### Finding a target maximum zone-centre phonon frequency without LO shift among crystals of four elements

The question was which of 13 crystals of four elements had a maximum zone-centre phonon frequency without LO shift of 182.69 cm⁻¹, within 20.00 cm⁻¹. We calculated the maximum zone-centre phonon frequency without LO shift one candidate at a time, with PBE in VASP.

Earlier work had computed the volume per atom for all candidates. The values follow.

| candidate | volume per atom (Å³) |
|---|---|
| Ga2InAs2P (P3m1) | 24.685 |
| LaCuTeO (P4/nmm) | 20.682 |
| Ba2YTaO6 (Fm-3m) | 15.501 |
| CdHOF (P6_3mc) | 12.947 |
| KLaSn2O6 (Pmm2) | 13.885 |
| KLaHf2O6 (Amm2) | 14.102 |
| Zn5CdSe2S4 (P3m1) | 22.237 |
| KCaIBr2 (Pmma) | 40.663 |
| Sr2ZrHfO6 (P4mm) | 14.409 |
| Ag3Bi2SbS6 (P-3m1) | 22.179 |
| TaFePb2O6 (Fm-3m) | 13.173 |
| HfPbSO2 (P4/mmm) | 17.674 |
| MgZnSeS (P3m1) | 23.383 |

We relied on a trend seen in crystals of four elements. Where the volume per atom was larger, the maximum zone-centre phonon frequency without LO shift was mostly lower. The next candidate was picked on that basis.

HfPbSO2 was calculated first. The maximum zone-centre phonon frequency without LO shift was 466.16 cm⁻¹.

The result was above the target. We chose LaCuTeO, whose volume per atom was larger at 20.682 Å³. It gave 391.41 cm⁻¹.

This was too high. We picked Zn5CdSe2S4, with a larger volume per atom of 22.237 Å³. The result was 323.83 cm⁻¹.

That was too high. So a crystal with a larger volume per atom came next: MgZnSeS, with 23.383 Å³. It gave 332.60 cm⁻¹.

MgZnSeS did not follow the rule. Its result moved away from the target. Volume per atom alone did not decide the outcome. We continued. Since the value lies above the target, we choose Ga2InAs2P, a crystal with a larger volume per atom (24.685 Å³). It returns 312.17 cm⁻¹.

Above the target. A crystal with a larger volume per atom was needed. We took KCaIBr2 (40.663 Å³), which gave 196.36 cm⁻¹.

This crystal met the target of 182.69 cm⁻¹. The search ended.